Target lattice parameter b in crystals of space group C222 that contain oxygen: a candidate search

The question is which of 9 crystals of space group C222 that contain oxygen has a lattice parameter b of 12.050 Å, within 0.100 Å. The lattice parameter b is calculated for one candidate at a time with PBEsol in the unnamed plane-wave code. Already known for each candidate is the mean atomic mass, as listed here:

```
candidate   mean atomic mass (u)
ZrSi4GeO12                  26.0
HfTiV2O8                    38.0
Ge3Sn9O16                   55.1
TiNb2RuO8                   38.6
Ge2CO6                      28.1
Ti3SnO8                     32.5
Si3Sn9O16                   50.3
Hf2SnO6                     63.5
ZrHfNb2O8                   48.6
```

The choice was guided by a trend seen in earlier results for crystals of space group C222 that contain oxygen: a higher mean atomic mass mostly comes with a larger lattice parameter b.

ZrSi4GeO12 was calculated first and gives 9.410 Å.

The value is too low. A candidate with a higher mean atomic mass, Ge3Sn9O16 at 55.1 u, was calculated next and yields 12.007 Å.

This is therefore the crystal that was being looked for, with the target of 12.050 Å met within tolerance.